The aim is to find the biaxial strain in the (111) plane at which FeSi (P2_13) has a mean nearest-neighbour distance of 2.286 Å, to within 0.001 Å. Calculations were performed with PBEsol using GPAW. The search is restricted to the computed settings, namely -1, 0, +1 and +2 %.

The first run, at 0 %, gives 2.269 Å. As stretching a crystal usually moves its atoms apart, and the value obtained so far was too low, the search continued with +1 %. The result was 2.277 Å. On a straight line through the last two results, the target lies at approximately +2.1 %. At +2 %, the closest available setting, the value is 2.286 Å. With this result the target of 2.286 Å is met within the tolerance, and the search ends.